The task is to identify which of 11 crystals that contain oxygen has a band gap of 1.0 eV, within 0.2 eV. The band gap is calculated with PBE in Quantum ESPRESSO, one candidate at a time. The candidates and their formation energy, as known from earlier calculations, are given in the table below.

```
candidate      structure  formation energy (eV/atom)
CrCdO2              Cmmm                       -1.09
Ba3SrI4O2             Cm                       -2.27
MgRh2O4           spinel                       -1.25
Zr3HfO8            P-42m                       -3.42
NbGaPb2O6         P4/mmm                       -1.83
Al2SiO5             Cmcm                       -2.81
CoPdO2              R-3m                       -0.84
Na2Pb6BiSbO12        R-3                       -1.15
La2YAlO6            P3m1                       -3.00
Ta2NbVO10           Amm2                       -2.60
SrRuO3            I4/mcm                       -1.77
```

Since earlier results for crystals that contain oxygen show a smaller band gap mostly where the formation energy is higher, the candidates are chosen with this in view.

For CoPdO2, the first candidate, the band gap comes out as 0.0 eV. This is too low, so a crystal with a lower formation energy is taken next. The choice is MgRh2O4, with a formation energy of -1.25 eV/atom, and it gives 1.1 eV. It is thus the crystal that was sought, and the search ends here.